# Finding the strain along [010] under uniaxial stress that gives HfTi4N5 (Immm) a target volume per atom

The question here is at which strain along [010] under uniaxial stress the volume per atom of HfTi4N5 (Immm) reaches 10.15 Å³, within 0.01 Å³. We answer it with PET-OMat-S calculations in UPET. Runs can be done at -0.5, 0, +0.5 and +1 %, but not at any setting in between or beyond.

The search begins at 0 %, with a result of 10.09 Å³. So far the value is too low. Since stretching a crystal usually gives it more volume, the next setting to try is +0.5 %, which gives 10.12 Å³. From a straight line through the two latest results, the target should be reached at about +1.00 %. Running at +1 %, the nearest option, gives 10.15 Å³. That is close enough to the target of 10.15 Å³, so the search ends after three runs.

The following table gathers the runs above, listed in the sequence in which they were performed.

```
strain (%)  volume per atom (Å³)
0                          10.09
0.5                        10.12
1                          10.15
```